### Looking through crystals of three elements for the minimum direct gap we are after

Among 9 crystals of three elements, which one has a minimum direct gap close to 7.6 eV? We accept anything within 0.1 eV. Each run is a PBE calculation in Quantum ESPRESSO. Before these calculations, the crystal structures had been relaxed. The method for that was LDA.

Before any run, we have the mean atomic mass of each candidate. It is listed below.

```
candidate          mean atomic mass (u)
WAs2O7 (P2_1/c)                    44.6
BaCO3 (Pnma)                       39.5
Zr2SN2 (P6_3/mmc)                  48.5
GeSnO4 (Pmn2_1)                    42.6
Li7TaO6 (R3)                       23.3
Zr2TiO6 (Immm)                     36.3
PbTiO3 (P4mm)                      60.6
BPO4 (P3_121)                      17.6
Hf3SnO8 (P3m1)                     65.2
```

Among crystals of three elements, earlier results link the two properties. A higher mean atomic mass mostly comes with a smaller minimum direct gap. That guides the next choice.

Take Zr2TiO6 first. It gives 1.9 eV.

We fell short. So we pick BPO4, which has a lower mean atomic mass of 17.6 u. The result is 7.6 eV.

This meets 7.6 eV within the tolerance. So the search has found its crystal.